At what biaxial strain in the (100) plane does the mean nearest-neighbour distance of MnCuO2 (P-1) reach 1.863 Å, within 0.002 Å? Calculations with vdW-DF-cx in SIESTA are used to answer this. Calculations are available only at -1.2, 0, +1.2 and +2.4 %.

At 0 %, the first run yields 1.866 Å. It is known that stretching a crystal usually moves its atoms apart. With the value so far too high, the search moves to -1.2 %, which yields 1.858 Å. None of the available settings gives a result within the tolerance. The target 1.863 Å lies between the results of the neighbours -1.2 % and 0 %. The closer one is 0 %, at 1.866 Å. A linear estimate places the target at about -0.5 %.